## Crystals of space group Cmmm: search by maximum zone-centre phonon frequency without LO shift

Target: maximum zone-centre phonon frequency without LO shift = 883 cm⁻¹ ± 20 cm⁻¹. Candidates: 10 crystals of space group Cmmm. Method: PET-OMat-S in UPET, one candidate per run. Earlier calculations give the following values of volume per atom for the candidates.

```
candidate,volume per atom (Å³)
MgSc2V2Cd,19.8
AlInFe4B4,9.8
TiTaSi2,15.4
CoCu3,11.5
CoNi2Pt,12.2
YOs2ReSi2,16.5
Mn2InB2,10.6
TaV4FeO12,10.7
NbRe,16.5
RuSiS4,17.4
```

Among crystals of space group Cmmm, a larger volume per atom has in earlier results mostly gone with a lower maximum zone-centre phonon frequency without LO shift. The choice of candidates follows this rule.

MgSc2V2Cd is calculated first. Its maximum zone-centre phonon frequency without LO shift is 263 cm⁻¹. The result falls short of the target. The next candidate has a smaller volume per atom: CoNi2Pt (12.2 Å³), giving 267 cm⁻¹. Since the value lies below the target, Mn2InB2 is chosen for its smaller volume per atom of 10.6 Å³. It yields 882 cm⁻¹. The target of 883 cm⁻¹ is met by Mn2InB2, at 882 cm⁻¹, after three runs.